The share of Th replaced by Hf at which ThPd3 (P6_3/mmc) attains a given shear modulus

The task is to find the share of Th replaced by Hf that brings the shear modulus of ThPd3 (P6_3/mmc) to 51 GPa, within 1 GPa, with MACE-MPA-0 calculations in MACE. Calculations are available only at 0, 25, 50 and 75 %.

The first run, at 75 %, gives 73 GPa. The first run, at the extreme end of the available settings, gives a value above the target, so only the settings on one side remain. The next is 25 %, which gives 60 GPa. Since the last step fell short in the right direction, the next run goes on to 0 % and gives 51 GPa. This falls within the tolerance, which concludes the search.